# HfW3C2 (P6_3/mmc): biaxial strain in the (0001) plane required for a target density

The question is at which biaxial strain in the (0001) plane the density of HfW3C2 (P6_3/mmc) reaches 15.52 g/cm³, within 0.03 g/cm³. Calculations with PBEsol in VASP answer it. Runs could be performed at -2, -1, 0, +1 and +2 % and at no other settings.

At 0 %, the first run yields 15.84 g/cm³. The result is too high, and because stretching a crystal usually lowers its density, the search moves to +2 %, where the value is 15.52 g/cm³. The search thus ends after two runs, the target of 15.52 g/cm³ being met within the tolerance.